### Determination of the biaxial strain in the (110) plane at which LaAlO3 (cubic perovskite) attains a target strain normal to the plane

The question addressed was at which biaxial strain in the (110) plane the strain normal to the plane of LaAlO3 (cubic perovskite) attains -0.77 %, within 0.20 %. It was answered by SCAN calculations performed with VASP 6.6.1. No runs can be carried out except at -3, -1.5, +1.5 and +3 %.

The starting point was -1.5 %, for which 0.81 % was found. So far the result is too high. It is known that a crystal that is stretched in a plane usually gets thinner across it. Accordingly, +3 % is chosen as the next setting, and -1.46 % is obtained. The last two results, joined by a straight line, place the target at about +1.6 %. At +1.5 %, the nearest setting available, -0.75 % was obtained. The tolerance is met, and the search is concluded with three runs in total.